### Finding the biaxial strain in the (001) plane that gives GaInP2 (P-4m2) the wanted band gap

Question: which biaxial strain in the (001) plane brings the band gap of GaInP2 (P-4m2) to 0.919 eV, within 0.010 eV? We use PBEsol+D3(BJ) calculations in GPAW 26.7.0 to find out. The structures used here come from an earlier relaxation with PBEsol, which is another method. Pick the setting from this list: -2.4, -1.2, 0, +1.2 and +2.4 %. Other values cannot be run.

Run 1 is at +2.4 %. We get 0.853 eV. The first setting was at the edge of the range. Its result is too low. The remaining settings all lie on one side of it. Next comes +1.2 %, which gives 0.913 eV. This lies within the tolerance. The search took two runs.